Among 9 crystals that contain gallium, which one reaches a minimum direct gap of 2.3 eV within 0.1 eV? r2SCAN calculations in the unnamed plane-wave code test one candidate at a time. The following table lists the mean nearest-neighbour distance for every candidate, taken from earlier calculations.

\begin{tabular}{lrr}
\hline
candidate & structure & mean nearest-neighbour distance (Å) \\
\hline
TaGaCd2As4 & Pmm2 & 2.492 \\
GaIn3As4 & Pmm2 & 2.552 \\
Ga3B2P5 & R3m & 2.137 \\
ScGaN2 & P-4m2 & 2.009 \\
LuAlGa2O6 & R3 & 1.930 \\
Ga2S3 & R-3 & 2.418 \\
GaIn4As2P3 & I-4m2 & 2.535 \\
GaN & NiAs type & 2.126 \\
InGaZnO4 & Imma & 2.019 \\
\hline
\end{tabular}

Earlier results for crystals that contain gallium show that those with a larger mean nearest-neighbour distance mostly have a smaller minimum direct gap. This guides the choice among the candidates.

The search starts with GaIn4As2P3, which gives 0.7 eV. Too low, so the search moves to a smaller mean nearest-neighbour distance. The choice is Ga3B2P5, with 2.137 Å, which gives 0.9 eV. This is too low, so the next candidate has a smaller mean nearest-neighbour distance: LuAlGa2O6, at 1.930 Å. It gives 4.4 eV. The last two results, joined by a straight line, call for a mean nearest-neighbour distance near 2.054 Å. Among those left, InGaZnO4 (2.019 Å) is closest. It gives 2.3 eV. This crystal meets the target of 2.3 eV within the tolerance and is the one that was looked for.